Problem: at which strain along [0001] under uniaxial stress does the volume per atom of LaLuCO (R3m) reach 16.144 Å³, within 0.020 Å³? I answer this with PBEsol calculations in GPAW 26.7.0. For the calculations, I am limited to -3, -1.5, 0, +1.5 and +3 %.

My first calculation is at 0 %, and the result is 16.024 Å³.
So far the value is too low. From physics, stretching a crystal usually gives it more volume. I therefore continue with +1.5 %, and the result is 16.146 Å³.
That is close enough to the target of 16.144 Å³, and I stop.
Interpolating between the runs, I would expect exactly 16.144 Å³ at about +1.48 %.